### The pressure at which InAuTeSe (P3m1) reaches a chosen density

At which pressure does the density of InAuTeSe (P3m1) come to 7.638 g/cm³, within 0.050 g/cm³? This is determined here with PBE calculations carried out in Quantum ESPRESSO 7.5. Runs can be carried out only at 0, 2, 4, 6 and 8 GPa, so the answer has to be found among these settings.

The initial run is made at 0 GPa and gives 6.793 g/cm³. Pressure raises the density, as is known from physics. With the current value too low, this fixes the side on which the next setting lies, and 4 GPa was therefore run. Its result was 7.376 g/cm³. The last two runs define a straight line that crosses the target at about 5.8 GPa. Of the available settings, 6 GPa is closest, and it yields 7.607 g/cm³. This is close enough to the target to end the search, which took three runs in total.